We look for a volume per atom of 12.2 Å³, within 0.6 Å³, among 13 crystals of space group P-4m2. Each candidate gets its own PBEsol calculation in VASP.

The following table gives the mean atomic mass, known in advance, for all candidates:

| candidate | mean atomic mass (u) |
|---|---|
| Ni3Ag3Sn2 | 92.1 |
| Mg3Co8Pd | 54.2 |
| HfTiSe4 | 90.4 |
| AlPN2 | 21.5 |
| GeC3 | 27.2 |
| Y2CuAuSb4 | 115.7 |
| ZrSnSe4 | 87.6 |
| SiGeSn2C4 | 48.3 |
| GaSbP2 | 63.4 |
| Ca3Hf3Ge2C2 | 82.5 |
| GaIn3P4 | 67.3 |
| HfVO4 | 48.9 |
| Hf2TiNbO8 | 52.1 |

The choice is guided by earlier results. For crystals of space group P-4m2, a higher mean atomic mass mostly means a larger volume per atom.

First comes HfVO4. The calculated volume per atom is 9.9 Å³. The value falls short. A higher mean atomic mass should help, so GaSbP2 (63.4 u) is next. It gives 24.2 Å³. A straight line through the last two results puts the target at a mean atomic mass of about 51.2 u. Of the remaining candidates, Hf2TiNbO8 comes nearest, at 52.1 u. It gives 10.4 Å³. By a linear estimate, the target corresponds to a mean atomic mass of about 53.6 u. Among those left, Mg3Co8Pd (54.2 u) is closest. The calculation gives 12.5 Å³. This crystal is the one we were looking for. The search ends after four runs.